For K2S (antifluorite), the task is to tune the pressure until the volume per atom is 27.11 Å³, within 0.30 Å³. Each setting is calculated with r2SCAN+D3(BJ) in GPAW 26.7.0. The available settings are 0, 2, 4, 6 and 8 GPa, and any answer must come from this list.

At 0 GPa, the starting point, the result is 32.68 Å³. Our current value was too high. Physics helps here: pressure lowers the volume per atom. That fixes the side of the next setting, 4 GPa, and the run there gave 28.57 Å³. A linear estimate from the two most recent runs gives about 5.4 GPa. The nearest available setting is 6 GPa, which yields 27.25 Å³. This lies close enough to the target value of 27.11 Å³, so no further runs are needed.